At which biaxial strain in the (100) plane does the maximum atomic spin moment of Fe4Ni5Pt (P2/m) reach 2.604 μB, within 0.006 μB? This is answered here by calculations with PBEsol in VASP. Keep in mind that runs exist only for -4.5, -3, -1.5 and 0 %, so the answer must be one of these settings.

Run one is made at -3 %. It gives 2.651 μB. Too high so far. A second point is needed to see the direction, and the run at -1.5 % gives 2.688 μB. The last two results, joined by a straight line, reach the target at about -4.9 %. Taking the nearest available setting, -4.5 %, gives 2.607 μB. This is close enough to 2.604 μB to stop, after three runs in total.